## Search for the share of Ta replaced by Nb that gives TaRuSb (half-Heusler) the wanted bulk modulus

At which share of Ta replaced by Nb does the bulk modulus of TaRuSb (half-Heusler) reach 178 GPa, within 1 GPa? This was determined with PET-OMAD-S calculations in UPET 0.3.1. Only the settings 0, 25, 50, 75 and 100 % were accessible in the calculations.

Starting at 25 %, the calculation yields 185 GPa.

One value that is too high does not indicate how the setting should change, so 0 % is tried next and gives 192 GPa.

A straight line through the last two runs reaches the target at about 50 %. The nearest available setting is 50 %, which gives 178 GPa.

The result meets the target of 178 GPa within the tolerance, which ends the search.